Locating a wanted longitudinal speed of sound among crystals of space group P-3m1

Calculations with PET-OMat-S in UPET search 13 crystals of space group P-3m1 for a longitudinal speed of sound of 3.6 km/s, within 0.1 km/s, one candidate at a time. For each candidate, earlier calculations already provide the volume per atom. The following table summarises these values.

| candidate | volume per atom (Å³) |
|---|---|
| AlFe2Co3 | 11.58 |
| Ta2WC3 | 10.98 |
| Mg3P2 | 19.64 |
| VWN2 | 9.49 |
| CdNiSn2 | 21.95 |
| Ge2SnTe2Se | 27.35 |
| AlCu2Ag | 14.26 |
| NbMnP2 | 14.73 |
| Cu4AgS4 | 17.18 |
| CaCdO2 | 16.38 |
| GeSn2S3 | 23.30 |
| Sr3SeS2 | 28.99 |
| Al3NiCu2 | 12.73 |

Earlier results for crystals of space group P-3m1 show that those with a larger volume per atom mostly have a lower longitudinal speed of sound, and this guides the choice of the next candidate.

First in line is AlFe2Co3, with a calculated longitudinal speed of sound of 6.4 km/s. That is too high, so the next candidate has a larger volume per atom: Ge2SnTe2Se, at 27.35 Å³. It gives 3.7 km/s. The search therefore ends with this crystal, after two runs.